A minimum direct gap of 1.2 eV, to within 0.1 eV, is wanted from among 11 crystals that contain aluminium. The minimum direct gap is worked out in VASP with revTPSS, one crystal at a time. Relaxation of the structures was done first, with HSE06.

The candidates, with their known mean atomic mass:

```
candidate   structure  mean atomic mass (u)
Li2LaAlO4        C2/m                 30.47
LaAlCu2O4        C2/m                 44.62
LaAlAu2O4        C2/m                 77.98
AlCdSbSe          R3m                 85.03
Al2Ga3As5        Imm2                 63.77
AlCuS2           R-3m                 38.66
CaAl2O4        P2_1/m                 22.58
LaAlAg2O4        C2/m                 55.70
Ba2Al3GaO8         P3                 39.52
Ba2ScAl3O8         P3                 37.75
Ba2Al3InO8         P3                 42.74
```

Earlier results suggest a rule for crystals that contain aluminium. Those with a higher mean atomic mass mostly show a smaller minimum direct gap, and the next candidate is picked accordingly.

Ba2Al3InO8 is calculated first and gives 3.3 eV. Above the target, so the search moves to a higher mean atomic mass. Al2Ga3As5, with 63.77 u, gives 1.2 eV. The crystal matches the target of 1.2 eV, so no further crystals need checking.